Target: an effective hole mass of 6.6 mₑ, within 0.2 mₑ, for one of 15 crystals that contain titanium. Calculations are done one at a time with mBJ in VASP. Geometries come from an earlier relaxation with PBEsol. Each candidate already has a calculated minimum direct gap. These are:

```
candidate                  minimum direct gap (eV)
TiSi2C3 (P3m1)                                1.67
HfTiSiGeO8 (I-4m2)                            3.70
TiSO (P2_13)                                  2.33
Mg3Ti2O7 (Cmc2_1)                             3.92
HfTiPb2O6 (P4mm)                              3.57
Hf2TiSiO8 (I-4m2)                             4.83
NaTi2BiO6 (P4mm)                              3.54
TiSi2SnO8 (I-4m2)                             3.87
TiSnO3 (cubic perovskite)                     1.48
TiGe3O8 (C2/m)                                3.34
HfTiSn2O8 (I-42m)                             3.88
TiPbTeO2 (P4mm)                               0.89
TiZn2GeO6 (R3)                                3.62
MgTiO3 (R3c)                                  4.45
TiSiSn2O8 (I-4m2)                             3.86
```

For crystals that contain titanium, earlier results link a larger minimum direct gap with a larger effective hole mass in most cases. Candidates are picked with this in mind. The first calculation, for TiSi2C3, gives 0.8 mₑ. The result is below target. Next comes Hf2TiSiO8, whose minimum direct gap is larger at 4.83 eV, and it gives 6.7 mₑ. Close enough to 6.6 mₑ, so this crystal is the answer. Stopped after two runs.